Using PET-OMat-S in UPET 0.3.1, we go through 11 crystals that contain niobium one at a time, looking for a Debye temperature of 370.97 K within 8.00 K. From earlier calculations we already know the volume per atom of each candidate:

| candidate | structure | volume per atom (Å³) |
|---|---|---|
| TaNb3Bi2As2 | Pmm2 | 20.6 |
| HfNb3N4 | C2/c | 11.1 |
| Nb3Al3Ru2 | Pmm2 | 15.9 |
| TaNb2W5C6 | Pm | 11.8 |
| TaNbP2 | Cm | 16.1 |
| TaNbRu2 | P4/mmm | 16.2 |
| TaNb | Cmmm | 18.3 |
| Nb4Co4SiGe3 | P-43m | 15.4 |
| Ba2LuNbO6 | Fm-3m | 15.1 |
| TiNbCo4 | R3m | 12.4 |
| TaNb3P4 | C2/m | 16.5 |

Among crystals that contain niobium, a larger volume per atom mostly goes with a lower Debye temperature, according to earlier results. That helps us pick the next candidate. The first candidate is TaNbP2, and its Debye temperature comes out as 470.49 K. The value is too high. Going to a larger volume per atom, the next candidate is TaNb3P4 at 16.5 Å³, giving 366.26 K. This crystal meets the target, and we stop after two runs.